## Mean nearest-neighbour distance screening of crystals that contain cadmium

The task is to find which of 13 crystals that contain cadmium has a mean nearest-neighbour distance of 2.4798 Å, within 0.0300 Å. We calculate the mean nearest-neighbour distance one candidate at a time with MACE-MPA-0 in MACE 0.3.16.

The following table gives the mean atomic mass of every candidate.

```
candidate,mean atomic mass (u)
Cd4SiSnO8 (I-4),52
BaCdSeO (Pm),86
CdCuPb2O4 (P4/mmm),82
TiCd2SiO6 (Fm-3m),40
TaCd2BiO6 (R-3),71
Mg3CdHgSe4S (Pm),73
ZnCdTe2 (P3m1),108
Cd2Sn3O8 (C2/m),55
Cd2Pb4TeSe4S (Amm2),127
ZnCdC2O6 (R32),30
Li2CdSiSe4 (I-4),59
Al2In2CdHgO8 (Pm),52
CaCdAsH (P4/mmm),57
```

The choice draws on earlier results for crystals that contain cadmium: where the mean atomic mass is higher, the mean nearest-neighbour distance is mostly larger as well.

1. The search begins with Cd2Pb4TeSe4S. Its mean nearest-neighbour distance comes out at 2.8455 Å.
2. Too high. The next choice is ZnCdTe2, with a lower mean atomic mass of 108 u, and it returns 2.7435 Å.
3. Fitting a straight line to the last two points gives a mean atomic mass of roughly 59 u. Of the remaining crystals, Li2CdSiSe4 comes closest at 59 u. It yields 2.4251 Å.
4. From the last two results, a linear estimate gives a mean atomic mass of about 67 u. The closest candidate left is TaCd2BiO6 (71 u), which gives 2.0906 Å.
5. TaCd2BiO6 breaks the rule of thumb and moves the value away from the target. Other factors besides mean atomic mass clearly matter, so the search proceeds. To raise the value, we pick a crystal with a higher mean atomic mass, BaCdSeO at 86 u. It gives 2.4508 Å.

The result lies within the tolerance, so this is the crystal we look for, found after five runs.